A screen of single layers for a desired electron affinity

The question addressed here is which of 13 single layers has an electron affinity of 3.93 eV, within 0.07 eV. The electron affinity is calculated with PBE in VASP for one candidate at a time. The crystal structures used in these calculations had previously been relaxed with PBE+D3(BJ).

The table below gives the band gap of the candidates, taken from earlier calculations.

```
candidate  band gap (eV)
CdI2                 2.4
TiSe2                0.5
Sn3Se2S4             1.0
WMoS4                1.8
ZrSnN2Cl2            1.4
Hg6Si2O7             2.2
Ga3Se2S              2.2
TiPtSnSe6            0.5
MoS2                 1.8
ZrS2                 1.1
V2WMoO10             0.3
NbS2Cl2              1.6
PtSnSe4              1.4
```

For single layers, earlier results indicate that a larger band gap mostly comes with a smaller electron affinity. This relation is used to direct the search. For the first candidate, Ga3Se2S, the result is 3.80 eV. The result is too low, so a candidate with a smaller band gap is needed, and WMoS4, at 1.8 eV, gives 3.98 eV. This is accordingly the crystal that the search set out to find.